The question addressed here is which of 12 crystals of space group Amm2 has an effective electron mass of 0.209 mₑ, within 0.020 mₑ. The effective electron mass is calculated for one candidate at a time with PBEsol in CP2K.

For each candidate the band gap is known from prior calculations, as set out below.

| candidate | band gap (eV) |
|---|---|
| HfPbO3 | 2.487 |
| BaCaZr2O6 | 3.282 |
| BaCaHf2O6 | 3.657 |
| GeSnO3 | 0.856 |
| GeSiO3 | 2.583 |
| BaSrZr2O6 | 3.130 |
| SrTiO3 | 1.886 |
| Al2GaInSbAs3 | 0.308 |
| Zn3CdTe2SeS | 0.625 |
| SrCaSn2O6 | 1.355 |
| Zn4Te2SeS | 0.763 |
| Sc3BiS2O4 | 1.550 |

Earlier results for crystals of space group Amm2 show that those with a larger band gap mostly have a larger effective electron mass, and this tendency guides the choice of candidates. The first calculation concerns Zn3CdTe2SeS and yields an effective electron mass of 0.078 mₑ. Since the value falls short of the target, the search turns to a crystal with a larger band gap, namely SrCaSn2O6 (1.355 eV). The result is 0.201 mₑ. This crystal thus satisfies the condition of the search, which ends here.